I wanted to find the biaxial strain in the (0001) plane at which the strain normal to the plane of ZrHf2Se2S4 (P3m1) reaches 0.397 %, within 0.040 %, using PBE+D3(BJ) calculations in GPAW. In this setup, runs are possible only at -1, -0.5, +0.5 and +1 %.

I began with a run at +0.5 %, which gave -0.204 %. So far the result is too low. It is known that a crystal that is stretched in a plane usually gets thinner across it. On that basis I continued with -0.5 %, which gave 0.199 %.

From a straight line through the last two runs I expected the target near -0.99 %. The run at -1 %, the nearest setting, gave 0.391 %. The result lies within the tolerance of the target, so no further runs are needed.